Question: at which biaxial strain in the (10-10) plane does the band gap of SiGe (P-6m2) reach 0.35 eV, within 0.01 eV? Calculations with r2SCAN in VASP 6.6.1 answer it. Runs are available only at -1.5, -1, -0.5 and 0 %.

Starting at 0 % gives 0.55 eV.
The first run sat at an extreme setting and came out too high. That leaves settings on one side only. -1 % is next. It gives 0.45 eV.
Right direction, but not far enough. So the next run is at -1.5 %. Result: 0.36 eV.
This meets the target of 0.35 eV. No further runs.

For reference, the table repeats all runs in the order they were carried out.

```
strain (%)  band gap (eV)
0                    0.55
-1                   0.45
-1.5                 0.36
```